**Adjusting biaxial strain in its plane to reach a set film height for ZrTiTe2N (single layer)**

Calculations with PBE in CP2K serve to determine the biaxial strain in its plane at which ZrTiTe2N (single layer) reaches a film height of 6.379 Å, within 0.007 Å. The accessible settings are limited to -0.75, 0, +0.75 and +1.5 %, and no intermediate values can be run.

A first run at 0 % yields 6.433 Å. A second run at -0.75 % is needed, as the value is too high and one point does not show the direction. It gives 6.466 Å. Using a straight line through the last two runs, the estimate is about +1.23 %. The nearest setting, +1.5 %, yields 6.367 Å. With the target between the values at 0 % and +1.5 %, the next setting is +0.75 %, in between. The result is 6.400 Å. None of the available settings gives a result within the tolerance. The target of 6.379 Å falls between the results of the neighbouring settings +0.75 % and +1.5 %. +1.5 % is the closer of the two, with 6.367 Å, and a straight line between both results meets the target at about +1.23 %.